The aim was to find the biaxial strain in the (110) plane for which the density of Ga2Pt (antifluorite) equals 10.643 g/cm³ within 0.010 g/cm³. All runs used PBEsol in the unnamed code. Calculations are available only at the following settings: -2, -1, 0, +1 and +2 %.

The first run, at 0 %, gives 10.698 g/cm³.

Because stretching a crystal usually lowers its density, a value that is too high indicates on which side the target lies. The next run was therefore made at +1 % and yielded 10.647 g/cm³. The result is within the tolerance, so no further runs were required.